The task is to find, among 13 crystals of space group C222 that contain oxygen, one with a formation energy of −3.2442 eV/atom, to within 0.0500 eV/atom. Each candidate is calculated separately with PBEsol in Quantum ESPRESSO. Values of the mean nearest-neighbour distance for all candidates, known from earlier calculations, are given here.

```
candidate,mean nearest-neighbour distance (Å)
ZrHfSi2O8,1.827
GeC2O6,1.422
ZrHfTi2O8,1.978
La4Te2SO3,2.615
HfTi3O8,1.937
AlSi2O6,1.625
Y2TaNbO8,2.004
ZrSi2O6,1.655
Zr3HfO8,2.061
TiGe2O6,1.749
ZrGe2O6,1.764
Ti4GeSnO12,1.790
TaNbV2O8,1.971
```

To choose among the candidates, we use what earlier results for crystals of space group C222 that contain oxygen show: a larger mean nearest-neighbour distance mostly comes with a lower formation energy. First calculated is ZrGe2O6, and the result is −2.1601 eV/atom. That is too high, so the next candidate has a larger mean nearest-neighbour distance: Y2TaNbO8, with 2.004 Å. It gives −3.2048 eV/atom. This crystal meets the target of −3.2442 eV/atom, and the search stops after two runs.